### Searching films with (11-20) faces for a target ionisation energy

To find an ionisation energy of 4.414 eV within 0.060 eV among 10 films with (11-20) faces, the candidates are calculated one by one with PBE+D3 in CP2K. The structures were taken from an earlier relaxation with PBEsol.

The table below lists the band gap of every candidate, taken from earlier calculations.

| candidate | crystal structure | film | band gap (eV) |
|---|---|---|---|
| CsBrF6(11-20) | R-3 | 8.0 Å | 4.0 |
| Al2InP3(11-20) | P3m1 | 7.9 Å | 1.4 |
| AlGaBi2(11-20) | P3m1 | 8.9 Å | 0.6 |
| MgZnSe2(11-20) | – | 8 Å, Se at the surface | 2.3 |
| AlInCu2O4(11-20) | P-3m1 | 7.7 Å | 0.2 |
| GaInSb2(11-20) | P3m1 | 6.7 Å | 0.5 |
| AlGa2As3(11-20) | P3m1 | 6.0 Å | 0.2 |
| AlInCdO4(11-20) | R3m | 5.0 Å | 1.0 |
| Al2SbAs(11-20) | P3m1 | 6.3 Å | 0.5 |
| Al2PN(11-20) | R3m | 5.2 Å | 0.8 |

Among films with (11-20) faces, a larger band gap mostly goes with a higher ionisation energy, according to earlier results. The search makes use of this. First, GaInSb2(11-20) is calculated, giving an ionisation energy of 4.811 eV. To bring the value down, the next candidate is AlInCu2O4(11-20), with a smaller band gap of 0.2 eV. Its result is 4.404 eV. This is the crystal that was looked for, and the search ends.